Search over biaxial strain in the (100) plane for a target in-plane stress of HfTi2VO8 (Cmm2)

A search was made for the biaxial strain in the (100) plane that brought the in-plane stress of HfTi2VO8 (Cmm2) to -5.137 GPa, within 0.500 GPa, using calculations with PET-OMat-S in UPET. No settings other than -1, -0.5, +0.5 and +1 % could be used for the runs.

The first run, at +1 %, gave 4.793 GPa. The current value was too high, and because more stretching needs more tensile stress, the search turned to the side this implied. At +0.5 % the result was 2.547 GPa.

A straight line through the last two results reached the target at about -1.21 %. The nearest available setting was -1 %, which gave -5.484 GPa. This met the target of -5.137 GPa within the tolerance, and no further runs were made.